The density of states near the Fermi level of InCuO2 (P4mm) is to be brought to 0.266 states/eV per atom, within 0.005 states/eV per atom, by adjusting the pressure. All runs use revPBE in GPAW. The geometries were not optimised in these runs but taken from relaxations performed with PBE. The admissible settings are limited to 0, 2, 4 and 8 GPa.

At 0 GPa, the initial calculation yields 0.367 states/eV per atom. An extreme setting was used for the first run, and the resulting value exceeded the target. The remaining settings all lie on one side of it. Of these, 2 GPa came next and gave 0.329 states/eV per atom. The straight line through the previous two results meets the target at about 5.3 GPa. Taking the nearest available setting, 4 GPa, the value obtained is 0.298 states/eV per atom. From the last two runs, a linear estimate puts the target at approximately 6.1 GPa. The nearest setting that can be used is 8 GPa, which gives 0.267 states/eV per atom. This meets the target within the tolerance. The search concludes after four runs.